Exercise: tuning the transverse strain of Si4Ge3C (Amm2) through the strain along [010] under uniaxial stress

We want the strain along [010] under uniaxial stress at which Si4Ge3C (Amm2) has a transverse strain of 0.381 %. A deviation of up to 0.040 % is acceptable. The calculations use PBEsol in GPAW. The allowed settings are -1.6, -0.8, +0.8 and +1.6 %, and no others.

Step 1: run at +0.8 %. The value is −0.218 %. We have a value that is too low. It is known that a crystal that is stretched in one direction usually shrinks across it. That points the search toward −0.8 %. With −0.8 % we obtain 0.204 %. The linear estimate is −1.47 %. Of the available settings, −1.6 % is nearest. It yields 0.407 %. This is within the tolerance. The search ends here.